**Pressure of Cu3SbS4 (I-42m) as a function of isotropic strain**

Which isotropic strain brings the pressure of Cu3SbS4 (I-42m) to 9 GPa? We accept results within 1 GPa. Each run is done with the unnamed code at the PBEsol level. The list of possible settings is fixed: -3, -2.25, -1.5 and -0.75 %. Runs at other settings are not possible.

We start at -2.25 %. The result is 6 GPa. The search stands at a value that is too low. It is known that compressing the lattice raises the pressure. Following that, the next setting is -3 %. It gives 9 GPa. That is within the tolerance of the target. The search ends here.